We search for the thickness of a film with (11-20) faces at which the ionisation energy of AlGa3Sb2As2 (P3m1) reaches 4.72 eV within 0.02 eV, computing each run with PBE+D3 in SIESTA. The crystal structures stem from an earlier relaxation with PBE. The setup permits runs at 4.2, 6.3, 8.4 and 10.5 Å. No intermediate or further settings enter the calculation.

At 8.4 Å, the first calculation yields 4.86 eV.

Too high. A single run gives no direction, so we add a run at 4.2 Å, which yields 5.16 eV.

The direction is wrong. We switch to the other side with a run at 10.5 Å, which yields 4.72 eV.

This lies within the tolerance, and the search ends after three runs.

Below we list the runs described so far, one row per run, in order of execution.

```
thickness (Å)  ionisation energy (eV)
8.4                              4.86
4.2                              5.16
10.5                             4.72
```